Matching a set density within crystals of space group P3m1 that contain nitrogen

The aim is to find, among 15 crystals of space group P3m1 that contain nitrogen, one with a density of 11.556 g/cm³, within 0.400 g/cm³. Candidates are calculated one by one with SevenNet-l3i5 in SevenNet 0.13.0.

For all candidates, the mean atomic mass is known beforehand:

| candidate | mean atomic mass (u) |
|---|---|
| CrWCN | 65.5 |
| ZrMo3CN3 | 54.1 |
| GaAlN2 | 31.2 |
| MgSiN2 | 20.1 |
| HfNbW2N4 | 86.9 |
| MgGeN2 | 31.2 |
| Hf2TiCN2 | 74.1 |
| NbCrCN | 42.7 |
| NbMoN2 | 54.2 |
| Al2GaB3N6 | 20.0 |
| AlWN2 | 59.7 |
| MgSnN2 | 42.8 |
| TaW2MoN4 | 87.6 |
| RuMo3CN3 | 55.4 |
| TiV2MoN4 | 37.7 |

In earlier results for crystals of space group P3m1 that contain nitrogen, the density is mostly higher when the mean atomic mass is higher. This is used to choose the next candidate.

Run 1 is TiV2MoN4. Its density is 6.560 g/cm³. This is too low, so the next candidate has a higher mean atomic mass: CrWCN, with 65.5 u. It gives 11.424 g/cm³. This is the crystal sought, and the search ends.